Screening crystals of two elements by lattice thermal conductivity at 300 K

Search over 13 crystals of two elements for a lattice thermal conductivity at 300 K of 65.57 W/(m K), within 10.00 W/(m K). One rev-vdW-DF2 calculation per candidate, run in VASP. The mean atomic mass is already known for every candidate:

| candidate | structure | mean atomic mass (u) |
|---|---|---|
| BS | P-3m1 | 21 |
| PtO2 | CdI2 type | 76 |
| CdBr2 | R-3m | 91 |
| GaS | R-3m | 51 |
| SnSe2 | CdI2 type | 92 |
| BeTe | P-3m1 | 68 |
| BTe | P-3m1 | 69 |
| BeS | P-3m1 | 21 |
| BN | zinc blende | 12 |
| BSe | P-3m1 | 45 |
| BeTe | R-3m | 68 |
| MgTe | R-3m | 76 |
| AlSe | P-6m2 | 53 |

The choice of candidates follows a trend seen earlier for crystals of two elements. Those with a higher mean atomic mass mostly have a lower lattice thermal conductivity at 300 K.

1. Starting with BeTe (R-3m): 17.11 W/(m K).
2. Too low, so a crystal with a lower mean atomic mass is next: AlSe (mean atomic mass 53 u). It gives 19.40 W/(m K).
3. Below target. Next is BSe, with a lower mean atomic mass of 45 u: 68.68 W/(m K).

The result is close enough to 65.57 W/(m K), and the search ends with this crystal.